Here we search among 16 crystals that contain arsenic for one with a formation energy of -0.8246 eV/atom, within 0.0600 eV/atom. Each candidate is calculated in turn with PBE in CP2K.

For every candidate we already know the mean atomic mass, given in the following table.

```
candidate       structure  mean atomic mass (u)
NbAsO4              P-4m2                    39
Ca2AsI               R-3m                    70
Nb4As3P                C2                    78
AlTlAsP            Pmn2_1                    84
Li3GaMo2As2O14        P-1                    30
Al4SbAs3             Pmm2                    57
Sc2ZrAs2SeS          Pmmm                    63
CaMg2AsN             C2/m                    36
Al3AsP2              Imm2                    36
In4As2PN              R3m                    82
MgZrAs2              R-3m                    66
GaIn5As3P3           P31m                    80
KMoAsCl2            P-6m2                    56
Au2SbAsO8              C2                    60
TaSi2AsO8           I-4m2                    37
In7Sb3As3P           Imm2                   102
```

Within crystals that contain arsenic, earlier results show the mean atomic masses and formation energies mostly rising together, with a higher mean atomic mass usually meaning a higher formation energy. This is what guides our choice.

Starting with Li3GaMo2As2O14, we get -1.7115 eV/atom.

Too low, so we move to a higher mean atomic mass and try Au2SbAsO8 (60 u). Its result is -0.6179 eV/atom.

Going by a linear estimate through the last two results, the target lies at a mean atomic mass near 54 u. Among the remaining crystals, KMoAsCl2 is closest with 56 u, and it gives -0.8098 eV/atom.

With this result inside the tolerance, the search has found its crystal after three runs.